Finding the strain along [100] under uniaxial stress at which the mean nearest-neighbour distance of Ti3Ta2Al11 (P4mm) is 2.757 Å, within 0.001 Å, took several PET-OMAD-S calculations in UPET 0.3.1, which I describe below. I should add that I can only run the calculations at 0, +1.2, +2.4 and +3.6 % and at nothing in between.

My starting point was 0 %, and the result there was 2.748 Å.
The value so far was too low, and since stretching a crystal usually moves its atoms apart, the next setting had to lie on the side that corrects this. I chose +1.2 %, which gave 2.757 Å.
This run, at +1.2 %, gave 2.757 Å, which is close enough to 2.757 Å, and so two runs were enough.